### Which strain along [0001] under uniaxial stress gives ZnCd7Te4S4 (R3m) the wanted mean nearest-neighbour distance

We search for the strain along [0001] under uniaxial stress that brings the mean nearest-neighbour distance of ZnCd7Te4S4 (R3m) to 2.6449 Å, with a tolerance of 0.0009 Å. Each run uses PET-OMat-S in UPET 0.3.1. The choice of settings is limited to 0, +1, +2 and +3 %.

At 0 %, the first calculation yields 2.6328 Å. It is known that stretching a crystal usually moves its atoms apart. The value so far is too low, so the next run uses +1 %, with a result of 2.6383 Å.

The last two runs define a line that meets the target near +2.2 %. Running at +2 %, the nearest setting, gives 2.6444 Å. The result lies within the tolerance, and the target of 2.6449 Å is met after three runs.